### Finding the pressure at which InB7N8 (Cmm2) reaches a set lattice parameter c

The task is to find the pressure at which InB7N8 (Cmm2) has a lattice parameter c of 4.5675 Å, to within 0.0030 Å. I use rev-vdW-DF2 in Quantum ESPRESSO 7.5 for the runs. Calculations can be run at 0, 2, 4 and 8 GPa, but not at values in between or beyond these.

The first run, at 4 GPa, gives 4.5725 Å.

So far the result has been too high. Pressure usually shortens the lattice parameters, which is why I chose 8 GPa for the next run. The result was 4.5591 Å.

This search found no setting within the tolerance. The target, 4.5675 Å, lies between the results of the neighbours 4 GPa and 8 GPa. I keep 4 GPa as the closest, with 4.5725 Å, and a linear estimate between the two gives about 5.5 GPa.